At which biaxial strain in the (110) plane does the volume per atom of NaMnBi (P4/nmm) come to 25.962 Å³, give or take 0.050 Å³? We answer this with r2SCAN runs in VASP. The available settings are limited to -1.5, -0.75, 0, +0.75 and +1.5 %, and the answer must be sought among these.

At 0 % the first run comes out at 26.192 Å³. -0.75 % is the next setting to try, since the current value is too high and stretching a crystal usually gives it more volume. It comes out at 25.965 Å³. That is within the tolerance, so the search stops here after two runs.